The task is to find the share of Pd replaced by Au at which the volume per atom of CaPd2Si2 (Fmmm) reaches 18.37 Å³, within 0.08 Å³. PBEsol calculations in VASP provide the answer. The available runs cover 0, 25, 50, 75 and 100 % and no settings in between.

The search begins at 100 %, which gives 18.52 Å³. The search opens at the extreme end of the range, and the result there is too high. That leaves settings on one side only. We run 50 % next and obtain 17.76 Å³. The runs at 50 % and 100 % enclose the target. A run at 75 %, between the two, yields 18.14 Å³. No setting meets the tolerance. The target of 18.37 Å³ lies between the results for the neighbouring settings 75 % and 100 %, but neither result comes close enough. The nearer one is 100 %, with 18.52 Å³, and a straight line between the two results reaches the target at about 90 %.